**Selecting one of the crystals of space group P4/nmm by its minimum optical phonon frequency**

The question is which of 12 crystals of space group P4/nmm has a minimum optical phonon frequency of 57 cm⁻¹, within 4 cm⁻¹. I calculate the minimum optical phonon frequency with PBEsol in VASP, one candidate at a time. The candidates and their bulk moduli, taken from earlier calculations, are listed below.

| candidate | bulk modulus (GPa) |
|---|---|
| KNaTe | 18 |
| YScN2 | 183 |
| NbWC | 295 |
| BaHI | 29 |
| MgInBi | 35 |
| HfCd | 95 |
| CaAgTeF | 60 |
| WSiAs | 186 |
| SiSnSe | 51 |
| CsMgBi | 17 |
| TiVSi | 161 |
| HfAu | 159 |

Among crystals of space group P4/nmm, a higher bulk modulus has mostly gone with a higher minimum optical phonon frequency in earlier results, so I chose the next candidate on that basis.

The first candidate is MgInBi, with a minimum optical phonon frequency of 41 cm⁻¹. Below the target, so next comes CaAgTeF, whose bulk modulus is higher at 60 GPa. It gives 57 cm⁻¹. CaAgTeF meets the target with 57 cm⁻¹, after two runs.